**Determination of the biaxial strain in the (10-10) plane at which Ru (hcp) attains a target Fermi velocity**

The question addressed was at which biaxial strain in the (10-10) plane the Fermi velocity of Ru (hcp) attains 6.85 ×10⁵ m/s, within 0.02 ×10⁵ m/s. It was answered by rSCAN calculations performed with Quantum ESPRESSO 7.5. Structural relaxation had been performed with r2SCAN before the calculations reported here. Calculations can be performed only at the following settings: -1.5, -0.75, 0, +0.75 and +1.5 %.

The search was started at 0 %. The result was 6.68 ×10⁵ m/s. With the value below the target and only one run available, a second point was required. At +0.75 %, 6.59 ×10⁵ m/s was obtained. Drawing a straight line through the last two points yields about -1.42 % for the target. The next run was therefore performed at -1.5 %, giving 6.86 ×10⁵ m/s. The target of 6.85 ×10⁵ m/s is thus met within the tolerance, and the search is ended after three runs.